This study seeks the biaxial strain in the (10-10) plane that brings the strain normal to the plane of BaTiSi3O9 (P-6c2) to −0.428 %, within 0.080 %, by means of r2SCAN calculations with VASP. The available runs are restricted to settings of -1, -0.5, +0.5 and +1 %.

At −0.5 %, the first result is 0.384 %. The current value is too high. As a crystal that is stretched in a plane usually gets thinner across it, the appropriate next setting is +1 %, for which the calculation returned −0.776 %. From a linear estimate through the last two points, the target is expected near +0.55 %. We therefore run at +0.5 %, the closest available setting, and obtain −0.396 %. The result agrees with the target of −0.428 % within the tolerance, which concludes the search.